### Searching crystals that contain tellurium for a target band gap

We search 11 crystals that contain tellurium for a band gap of 1.397 eV, within 0.050 eV, calculating one candidate at a time with PBE+D3 in GPAW. The structures used here had first been relaxed with PBEsol. The table below gives the known mean atomic mass of every candidate.

```
candidate     structure  mean atomic mass (u)
MgCd2Te3           Immm                 105.3
Ga2In2Te3Se        Pmm2                 103.9
Zn2TeSe             R3m                  84.3
Cd2TeSe             R3m                 107.8
MgCdTe2             R3m                  98.0
Mg2ZnHgTe4           Cm                 103.1
Cd4TeS3              Cm                  84.2
Hg2TeSe             R3m                 151.9
Cd2TeS               Cm                  96.1
Cd2SnTeSe2        P-3m1                 104.8
Zn4Be2Te3Se3         Cm                  74.9
```

Previous work on crystals that contain tellurium shows that their mean atomic masses and band gaps mostly move in opposite directions, which guides the selection.

The first candidate is Cd2TeSe, with a band gap of 0.293 eV. Since the value falls short of the target, Cd4TeS3 follows, with a lower mean atomic mass of 84.2 u. It yields 0.480 eV. To raise the result, we choose Zn4Be2Te3Se3, whose mean atomic mass of 74.9 u is lower. The calculation gives 1.439 eV. The search stops here, since this crystal meets the requirement. It took three runs.